For TaC (rock salt), the Grüneisen parameter should be 1.942, within 0.005. Which pressure gives this? PBEsol calculations in VASP 6.6.1 are used to find out. The choice of setting is limited to 0, 2.5, 5 and 7.5 GPa.

Start at 0 GPa. The result is 2.007.

Run one used an end setting and came out too high. That leaves settings on one side only. Next is 5 GPa, which gives 1.939.

The value lies within the tolerance, so we stop.

Interpolation between the runs puts exactly 1.942 at about 4.78 GPa.